In this example we wanted to know at which strain along [0001] under uniaxial stress the minimum direct gap of Sc2AlGaO6 (P-6m2) reached 5.279 eV, within 0.010 eV. We answered this with HSE06 calculations in VASP 6.6.1. We did not relax the structures in this step. They had already been relaxed with PBEsol. We restricted ourselves to -1.6, -0.8, 0, +0.8 and +1.6 %, because no calculations could be carried out at any other setting.

Our first run was at 0 %. It gave 5.160 eV. That was too low. To learn which way the value changed, we ran a second calculation at -1.6 %, which gave 5.283 eV.

The value lay within the tolerance, and the search was complete after two runs. By interpolating between the runs, we found that the value would be exactly 5.279 eV at about -1.548 %.